Matching a target elastic constant C13 across crystals of space group R3

Among 11 crystals of space group R3, we look for an elastic constant C13 of 125.0 GPa, within 3.0 GPa. One candidate at a time, CHGNet 0.3.0 calculations in the chgnet package give the elastic constant C13. The following table gives the volume per atom of the candidates, taken from earlier calculations.

```
candidate   volume per atom (Å³)
WSn3Pb3O12                  14.4
VIr3O6                      10.9
La2TiBiO6                   16.0
Hf2AgSbO6                   15.2
Ti2FeNiO6                   10.6
InNi2PO6                    10.0
AgSn2SbO6                   15.1
Ti3WPb3O12                  18.4
Ti2MnSnO6                   11.9
LaFe2BiO6                   12.7
TiAl2BiO6                   10.6
```

Among crystals of space group R3, a larger volume per atom mostly goes with a lower elastic constant C13, according to earlier results. This guides which candidate we try.

For Ti3WPb3O12, the first candidate, we get 30.2 GPa.

Since the value is too low, we try Ti2MnSnO6, which has a smaller volume per atom (11.9 Å³). It gives 72.3 GPa.

We need a higher result, so we take InNi2PO6, with a smaller volume per atom of 10.0 Å³. The calculation gives 123.7 GPa.

That makes this crystal the one we want, and we stop here.